For Cs2AgBiBr6 (Fm-3m), we look for the pressure at which the volume per atom equals 36.66 Å³ to within 0.20 Å³. Each run uses MACE-MPA-0 in MACE 0.3.16. Runs are possible only at 0, 1, 2 and 4 GPa, so the answer is limited to these settings.

A first run at 0 GPa yields 38.30 Å³. So far the result is too high. It is known that pressure lowers the volume per atom. This points to 1 GPa as the next setting, which yields 36.64 Å³.

With this, the target is met and the search is complete. An interpolation between the runs puts the exact value of 36.66 Å³ at about 0.99 GPa.